Screening crystals of space group R-3m for a target Debye temperature

Calculations with PET-MAD-S 1.6+D3(BJ) in UPET are carried out on 12 crystals of space group R-3m, one at a time, to find one with a Debye temperature of 848.8 K, within 30.0 K. The following table gives the volume per atom of each candidate, taken from previous calculations.

| candidate | volume per atom (Å³) |
|---|---|
| NaBiF4 | 14.69 |
| YSc2InN4 | 12.29 |
| YSc2Al2N5 | 10.57 |
| CaPbF4 | 15.30 |
| ScInS2 | 22.43 |
| NaSbF4 | 13.93 |
| Sc3Al4InN8 | 9.77 |
| Sc2Al2GaN5 | 9.54 |
| NaAsF4 | 12.45 |
| B6Sb | 10.14 |
| KCoO2 | 10.89 |
| LiBiF4 | 13.41 |

Among crystals of space group R-3m, a larger volume per atom has mostly been found together with a lower Debye temperature in earlier results, and the search is directed accordingly. For CaPbF4, the first crystal considered, the calculation gives 304.6 K. Being below the target, this result points to a crystal with a smaller volume per atom. Sc2Al2GaN5, whose volume per atom is 9.54 Å³, gives 915.5 K. A linear estimate from the two most recent results puts the target near a volume per atom of 10.17 Å³. The nearest remaining candidate is B6Sb (10.14 Å³), which yields 872.5 K. With this result the search is complete after three runs. The crystal matches 848.8 K within the tolerance.